Among 8 crystals of space group P6/mmm, one with a density of states near the Fermi level of 0.41 states/eV per atom ± 0.01 states/eV per atom is to be found. HISS calculations in the unnamed code are made for one candidate at a time. The crystal structures had been relaxed with r2SCAN before these calculations.

The candidates are listed with their known mean atomic mass.

```
candidate  mean atomic mass (u)
Ni3AuSn2                  101.7
In2Ni3Sn                   87.4
In2Ni3Ag                   85.6
Ni3Sn2Sb                   89.2
In2Ni3Au                  100.4
In2Ni3Sb                   87.9
AlB2                       16.2
Ni3CuSn2                   79.5
```

Earlier results for crystals of space group P6/mmm show that those with a higher mean atomic mass mostly have a higher density of states near the Fermi level. This was used to guide the choice of candidates. A first calculation for AlB2 yields 0.10 states/eV per atom. The value lies below the target, and a candidate with a higher mean atomic mass is taken: Ni3Sn2Sb (89.2 u), which gives 0.43 states/eV per atom. The linear estimate from the last two results is a mean atomic mass of about 84.8 u. The remaining candidate nearest to that is In2Ni3Ag, at 85.6 u, and it gave 0.41 states/eV per atom. The target of 0.41 states/eV per atom is met within the tolerance, so this crystal is the one that was looked for.